Goal: the strain along [11-20] under uniaxial stress that brings the transverse strain of GaAlN2 (R3m) to 0.44 %, within 0.04 %. Each run is a calculation with SevenNet-0+D3(BJ) in SevenNet. The setup allows runs at -1.5, -0.75, +0.75 and +1.5 %, with no settings in between or beyond these.

I start at -0.75 %, which gives 0.22 %.

The value so far is too low. Since a crystal that is stretched in one direction usually shrinks across it, the next run moves to -1.5 %, which gives 0.42 %.

This meets the target of 0.44 % within the tolerance, which ends the search.